**Control of volume per atom in W3MoTe3Se5 (P3m1) by biaxial strain in the (0001) plane**

The objective is a volume per atom of 21.900 Å³ for W3MoTe3Se5 (P3m1), to within 0.020 Å³, by adjusting the biaxial strain in the (0001) plane. Each run is a rev-vdW-DF2 calculation in Quantum ESPRESSO. Calculations are available only at the following settings: -1.5, -1, -0.5 and 0 %.

At 0 %, the initial run gives 22.392 Å³.

At this stage the result is too high. It is known that stretching a crystal usually gives it more volume. The search therefore moves to -1 %, where the value is 22.064 Å³.

A linear estimate from the last two runs places the target near -1.50 %. The run is therefore made at -1.5 %, the closest available setting, and gives 21.903 Å³.

The result agrees with the target of 21.900 Å³ within the tolerance, so no further runs are needed.

The table below lists each run described above, in the order performed.

\begin{tabular}{lr}
\hline
strain (\%) & volume per atom (Å³) \\
\hline
0 & 22.392 \\
-1 & 22.064 \\
-1.5 & 21.903 \\
\hline
\end{tabular}